# Looking through crystals that contain zirconium for a suitable mean nearest-neighbour distance

There are 11 crystals that contain zirconium to choose from, and the one wanted has a mean nearest-neighbour distance of 2.583 Å, to within 0.020 Å. Its mean nearest-neighbour distance is found by calculations with SevenNet-0 in SevenNet, done for one candidate after another. Before the search starts, the mean atomic mass of each candidate is known. The values are given below.

```
candidate	structure	mean atomic mass (u)
ZrHfTi2Se8	C222	83.10
Zr3HfO8	Pmmm	48.35
ZrHf3Mn8	P3m1	88.85
ZrHf2SiO8	Pmm2	50.36
Y4ZrHfO10	Amm2	49.08
ZrTiSn2O6	Fm-3m	47.25
ZrHf2TiN4	R3m	69.01
Ba2ZrSnO6	Fm-3m	58.06
ZrHfPb2O6	I4mm	78.01
Zr2CN	P4/nmm	52.12
Zr4Hf2C3N3	C2/m	66.66
```

Earlier results for crystals that contain zirconium show that those with a higher mean atomic mass mostly also have a larger mean nearest-neighbour distance. This was used to guide the choice of candidates.

Starting with Zr3HfO8, the mean nearest-neighbour distance comes out as 2.211 Å. The result lies below the target, so ZrHfPb2O6 is tried next, as its mean atomic mass is higher (78.01 u). It gives 2.148 Å. The result for ZrHfPb2O6 does not follow the rule of thumb and lies further from the target. This means that other things besides the mean atomic mass play a part, and the search goes on. Since the result is below the target, a crystal with a higher mean atomic mass is chosen next. This is ZrHf3Mn8, whose mean atomic mass is 88.85 u, and it gives 2.566 Å. This result is close enough to the target of 2.583 Å, so the search ends with this crystal after three runs.